Target: a minimum direct gap of 2.5 eV for Ba2ZrPbO6 (Fm-3m), within 0.1 eV. Setting varied: biaxial strain in the (001) plane. Method: PBE in Quantum ESPRESSO 7.5. For this question, the choice is limited to -3, -2, -1 and 0 %, since those are the only settings at which runs are possible.

A first calculation at −1 % returns 2.2 eV. Too low. One run is not enough to know which way to go, so the next run is at −2 %. It gives 2.3 eV. The last change helped but fell short. Pushing on to −3 % yields 2.5 eV. This is acceptably close to the target of 2.5 eV, so the search is complete.

The runs described above are listed here in the order in which they were carried out.

```
strain (%)  minimum direct gap (eV)
−1                              2.2
−2                              2.3
−3                              2.5
```